Sought here is a crystal among 11 crystals of three elements with a minimum direct gap of 2.852 eV, within 0.090 eV. Values come from vdW-DF-C09 in SIESTA, one candidate at a time. Relaxation of the structures had been done with r2SCAN+rVV10 ahead of these runs. Already known for every candidate is its mean atomic mass, given here.

```json
[
  {"candidate": "WMoSe4 (C2/m)", "mean atomic mass (u)": 99.28},
  {"candidate": "GaBN2 (P-6m2)", "mean atomic mass (u)": 27.14},
  {"candidate": "ZrHfSe4 (P2/m)", "mean atomic mass (u)": 97.60},
  {"candidate": "AlBN2 (Pmm2)", "mean atomic mass (u)": 16.45},
  {"candidate": "SnSb2Te4 (R-3m)", "mean atomic mass (u)": 124.66},
  {"candidate": "Pb3SeO6 (Cmcm)", "mean atomic mass (u)": 79.66},
  {"candidate": "AlBN2 (P-6m2)", "mean atomic mass (u)": 16.45},
  {"candidate": "InBN2 (Aem2)", "mean atomic mass (u)": 38.41},
  {"candidate": "Pb3SO6 (Cmcm)", "mean atomic mass (u)": 74.97},
  {"candidate": "GaBN2 (Aem2)", "mean atomic mass (u)": 27.14},
  {"candidate": "HfPtS4 (P2/m)", "mean atomic mass (u)": 83.64}
]
```

Among crystals of three elements, earlier results show that a higher mean atomic mass mostly goes with a smaller minimum direct gap, and the choice follows this. Starting with GaBN2 (P-6m2) gives 1.813 eV. Since the result falls short of the target, AlBN2 (Pmm2) follows, with a lower mean atomic mass of 16.45 u, and yields 2.864 eV. With a result matching 2.852 eV, this crystal is the one looked for. It took two runs.